Using SIESTA with PBE, we looked for the biaxial strain in the (010) plane at which Li2GeO3 (Cmc2_1) attains a volume per atom of 11.267 Å³, accepting results within 0.010 Å³. Runs are available at -0.5, 0, +0.5 and +1 % and at no other settings.

A first run at 0 % returns 11.200 Å³.

The value so far is too low. Since stretching a crystal usually gives it more volume, the next run moved to +0.5 %, which gave 11.269 Å³.

This is within the tolerance of the target value, so the search ends here after two runs.

For exactly 11.267 Å³, interpolating between the runs gives a setting of about +0.486 %.